Screening crystals of space group Cmm2 for a target volume per atom

Which of 10 crystals of space group Cmm2 has a volume per atom of 10.11 Å³, within 0.60 Å³? We calculate the volume per atom for one candidate at a time with PBEsol in VASP.

For all candidates, the mean atomic mass is known in advance:

| candidate | mean atomic mass (u) |
|---|---|
| VCu3Se2S2 | 57.96 |
| Ga2In2SbP3 | 72.97 |
| ZrCo3Ni3Si6 | 47.12 |
| ZnCd3Se2S2 | 78.08 |
| W2SiGeO8 | 49.70 |
| Li3TaTe2Se2 | 76.86 |
| ZrTi2GeO8 | 32.30 |
| Ti2NbVO8 | 30.63 |
| HfCo5NiGe6 | 74.43 |
| Al5Cu4Pt3 | 81.19 |

The choice follows a trend seen in earlier results for crystals of space group Cmm2. When the mean atomic mass is higher, the volume per atom is mostly larger too. The first candidate is ZrTi2GeO8. Its volume per atom comes out as 10.73 Å³. Above the target, so we move to a lower mean atomic mass. Ti2NbVO8 has 30.63 u and gives 10.57 Å³. The search is complete. This is the crystal it was looking for.